# Finding a crystal with a wanted density of states near the Fermi level among films that contain osmium

Sought: a crystal among 12 films that contain osmium with a density of states near the Fermi level of 0.520 states/eV per atom, to within 0.020 states/eV per atom. Calculations use PBEsol in VASP 6.6.1, one candidate after another. From earlier calculations, the mean nearest-neighbour distance of every candidate is already known.

<table>
<tr><th>candidate</th><th>crystal structure</th><th>film</th><th>mean nearest-neighbour distance (Å)</th></tr>
<tr><td>HfOs(110)</td><td>CsCl type</td><td>11.4 Å</td><td>2.734</td></tr>
<tr><td>LiOsO3(11-20)</td><td>R3c</td><td>7.6 Å</td><td>1.870</td></tr>
<tr><td>YOs2(10-10)</td><td>P6_3/mmc</td><td>13.6 Å</td><td>2.678</td></tr>
<tr><td>VBeOs4Si2(110)</td><td>–</td><td>8 Å, V at the surface</td><td>2.458</td></tr>
<tr><td>LuOs2Si2(100)</td><td>I4/mmm</td><td>8.2 Å</td><td>2.497</td></tr>
<tr><td>TaAlOs2(110)</td><td>Heusler</td><td>4.4 Å</td><td>2.545</td></tr>
<tr><td>Os3Bi2Sb4(100)</td><td>–</td><td>9 Å, Bi at the surface</td><td>2.592</td></tr>
<tr><td>OsO2(100)</td><td>rutile</td><td>11.2 Å</td><td>1.943</td></tr>
<tr><td>Os3Sb4As2(100)</td><td>–</td><td>9 Å, As at the surface</td><td>2.479</td></tr>
<tr><td>BeCdOs4Si2(110)</td><td>–</td><td>8 Å, Cd at the surface</td><td>2.473</td></tr>
<tr><td>LuYAgOs(110)</td><td>F-43m</td><td>7.2 Å</td><td>2.872</td></tr>
<tr><td>Os3Sb4P2(100)</td><td>–</td><td>9 Å, P at the surface</td><td>2.421</td></tr>
</table>

For films that contain osmium, earlier results show that the density of states near the Fermi level is mostly higher when the mean nearest-neighbour distance is larger, so the next candidate is chosen with that in mind. Os3Sb4P2(100) comes first. Its density of states near the Fermi level is 0.548 states/eV per atom. Since the value is too high, OsO2(100) follows, with its smaller mean nearest-neighbour distance of 1.943 Å. The result is 0.512 states/eV per atom. Its result matches the target of 0.520 states/eV per atom within the tolerance, and the search stops after two runs.